# Which strain along [001] under uniaxial stress gives LiPdPt6 (P4/mmm) the wanted mean nearest-neighbour distance

The target was a mean nearest-neighbour distance of 2.7319 Å for LiPdPt6 (P4/mmm), within 0.0006 Å, reached by varying the strain along [001] under uniaxial stress. The calculations used PBE in GPAW 26.7.0. Runs were possible only at -3, -2, -1 and 0 %.

The first run, at 0 %, gave 2.7392 Å. It is known that stretching a crystal usually moves its atoms apart. Because the current value was too high, −2 % was chosen next. It gave 2.7318 Å. The result fell inside the tolerance, so no further runs were made. The search took two runs.